## Ga2SbP (R3m): tuning the volume per atom through the biaxial strain in the (0001) plane

For Ga2SbP (R3m), the volume per atom depends on the biaxial strain in the (0001) plane. The aim is a volume per atom of 25.713 Å³, within 0.030 Å³. We calculate it with PBE in VASP. Only the settings -0.5, 0, +0.5 and +1 % can be computed. Values between them are not available.

At 0 %, the starting point, the value is 25.293 Å³.

So far the result is too low. It is known that stretching a crystal usually gives it more volume. The search therefore moves to +1 %. The value there is 25.694 Å³. This is within the tolerance. No further run is needed.